### Target uniaxial stress for MgSiAs2O8 (Amm2): search over the strain along [010] under uniaxial stress

This section finds the strain along [010] under uniaxial stress that gives MgSiAs2O8 (Amm2) a uniaxial stress of 5.23 GPa. The tolerance is 0.60 GPa. r2SCAN calculations in VASP 6.6.1 are used. Runs are possible only at -2, -1, +1 and +2 %.

The first run, at -2 %, gives -6.37 GPa. The current result is too low. It is known that more stretching needs more tensile stress. This points to +1 %, which gives 2.78 GPa.

From a straight line through the last two points, the target lies at about +1.8 %. The run at +2 % gives 5.39 GPa. This lies within the tolerance. The search stops here, after three runs.

The full list of runs is given below, in run order.

```
strain (%)  uniaxial stress (GPa)
-2                          -6.37
1                            2.78
2                            5.39
```